The mean nearest-neighbour distance of Ag2Pd (C2/m) as a function of thickness of a film with (100) faces, with a search for a target value

Here I determine, with EAM calculations in LAMMPS, the thickness of a film with (100) faces at which Ag2Pd (C2/m) has a mean nearest-neighbour distance of 2.752 Å within 0.003 Å. The available settings are 4.2, 8.5, 12.7 and 16.9 Å, and I have no runs between them.

The run at 12.7 Å comes first and gives 2.762 Å. The result lies above the target, but the direction is not yet clear from one run, so I try 4.2 Å. That gives 2.718 Å.

I next take 8.5 Å, between 4.2 Å and 12.7 Å, since the target lies between their results. This gives 2.750 Å. This is within the tolerance, so I stopped after three runs.